Runs with AM05 in VASP 6.6.1 are used to find the biaxial strain in the (111) plane at which V3Si (Pm-3n) reaches a volume per atom of 12.222 Å³. A deviation of up to 0.030 Å³ is accepted. Calculations are available only at -3, -2, -1 and 0 %.

At 0 %, the first run gives 12.556 Å³. A result that is too high calls for a change of setting. The change is chosen because stretching a crystal usually gives it more volume. -2 % is taken next. It yields 12.310 Å³. By a straight line through the last two results, the target lies at about -2.7 %. Of the available settings, -3 % is nearest. It yields 12.164 Å³. The target is 12.222 Å³. It lies between the results of -3 % and -2 %, which are next to each other. Neither is close enough. The best available setting is -3 %, giving 12.164 Å³. Interpolating between the two gives about -2.6 %.